The task is to find the strain along [001] under uniaxial stress at which the band gap of SrSi6N8 (Imm2) reaches 3.723 eV, within 0.010 eV. Calculations with r2SCAN in GPAW answer this. Calculations are available only at -4.5, -3, -1.5 and 0 %.

A first calculation at -3 % yields 3.883 eV.

The target is lower than this. To learn which way to go, a second run is made at 0 %. It yields 3.729 eV.

The tolerance is met. The search took two runs in total.